The aim is to find, among 14 single layers, one with an ionisation energy of 6.140 eV (tolerance 0.080 eV). Candidates are calculated one by one using PBEsol in VASP.

Earlier calculations give the following values of band gap for the candidates:

| candidate | band gap (eV) |
|---|---|
| Bi6TeSe3S5 | 0.911 |
| BiSb3Se2S4 | 0.671 |
| ZnCdCl4 | 4.121 |
| HgSbS3 | 1.254 |
| ZnBr2 | 3.463 |
| HfSn3Se4S4 | 0.340 |
| TiRuCl6 | 0.886 |
| Bi2TeSeS | 0.984 |
| TiCdBr6 | 1.448 |
| Cu2MoS4 | 1.239 |
| HgCl2 | 2.520 |
| Ge4Se3S | 0.951 |
| InI3 | 1.834 |
| Zr3HfSe6S2 | 0.358 |

Among single layers, a larger band gap has mostly gone with a higher ionisation energy in earlier results. The search used this as a guide.

First candidate: Ge4Se3S, 4.380 eV.

As the result falls short of the target, the next candidate has a larger band gap. HgCl2 (2.520 eV) yields 7.513 eV.

Taking the last two results as points on a straight line places the target at a band gap near 1.832 eV. With 1.834 eV, InI3 is the nearest remaining candidate. It gives 6.314 eV.

On a linear estimate the target corresponds to a band gap of about 1.734 eV. Among those left, TiCdBr6 lies closest with 1.448 eV. Its result is 6.984 eV.

Contrary to the rule of thumb, TiCdBr6 ended up further from the target. Evidently band gap is not all that counts. The search goes on. As the result exceeds the target, the next candidate has a smaller band gap. Cu2MoS4 (1.239 eV) yields 5.721 eV.

The value is below the target, so HgSbS3 is chosen for its larger band gap of 1.254 eV. Its result is 6.176 eV.

This crystal meets the target within the tolerance, and the search finished after six runs.